The question is which of 11 films with (110) faces that contain nitrogen has a minimum direct gap of 1.56 eV, within 0.10 eV. The minimum direct gap is calculated for one candidate at a time with r2SCAN in VASP.

For each candidate we already have the mean nearest-neighbour distance from earlier calculations:

```
candidate     crystal structure                    film  mean nearest-neighbour distance (Å)
Al2InN3(110)             Cmc2_1                   9.8 Å                                1.893
YN(110)               rock salt                  10.3 Å                                2.281
GaN(110)              rock salt                  13.4 Å                                2.048
Mg3BN3(110)              P4/mmm                   8.7 Å                                1.742
ScAlN2(110)              P4/mmm                  15.0 Å                                2.099
NaNO2(110)                 Imm2                  11.9 Å                                1.548
NbN(110)                 I4_1md                   6.1 Å                                2.129
Al3As2N(110)                  –  12 Å, N at the surface                                2.192
TaNO(110)                P2_1/c                  10.5 Å                                1.988
BN(110)             zinc blende                   7.6 Å                                1.511
SiN2(110)                  Pa-3                   6.3 Å                                1.595
```

For films with (110) faces that contain nitrogen, earlier results show that those with a larger mean nearest-neighbour distance mostly have a smaller minimum direct gap. That helps decide which candidate to try next.

1. The first candidate is NbN(110), with a minimum direct gap of 0.42 eV.
2. The value is below the target. A crystal with a smaller mean nearest-neighbour distance is needed, so I took Al2InN3(110) (mean nearest-neighbour distance of 1.893 Å), and it gives 2.03 eV.
3. A linear estimate based on the last two results points to a mean nearest-neighbour distance of around 1.962 Å. I took TaNO(110), whose mean nearest-neighbour distance of 1.988 Å is closest, and got 2.15 eV.
4. TaNO(110) does not follow the rule of thumb: its result is further from the target. So other factors besides the mean nearest-neighbour distance play a role. Since the result is too high, I moved to a crystal with a larger mean nearest-neighbour distance, namely ScAlN2(110) (2.099 Å), which gives 1.54 eV.

This crystal matches the target within tolerance, which ends the search.